The task was to identify, among 12 crystals that contain vanadium, a crystal with a formation energy of 0.33 eV/atom ± 0.04 eV/atom. I calculated candidates one by one using PET-OMat-S in UPET.

Earlier calculations provide the mean nearest-neighbour distance for all candidates. I list them here.

```
candidate      structure  mean nearest-neighbour distance (Å)
TaNbVCN2              Pm                                2.070
VFeBi       half-Heusler                                2.571
TiVMnRu             P4mm                                2.553
NbV2               P-3m1                                2.704
VWN2                C2/c                                2.130
NbVSi2              Pmmm                                2.552
NbV2B3            I4/mmm                                2.140
V3Ni2             I4/mmm                                2.528
Nb2VN3             P-6m2                                2.174
Ti2V2SiGe3          Fmm2                                2.628
TaVGe4            Pmc2_1                                2.618
HfVWC3              P3m1                                2.171
```

Among crystals that contain vanadium, earlier results indicate that a larger mean nearest-neighbour distance usually comes with a higher formation energy. This tells me which candidate to try.

1. I began with TaVGe4, whose formation energy I calculated as −0.15 eV/atom.
2. The result is below the target. Next came NbV2, with a larger mean nearest-neighbour distance of 2.704 Å, which gave 0.32 eV/atom.

This crystal is the one I was looking for.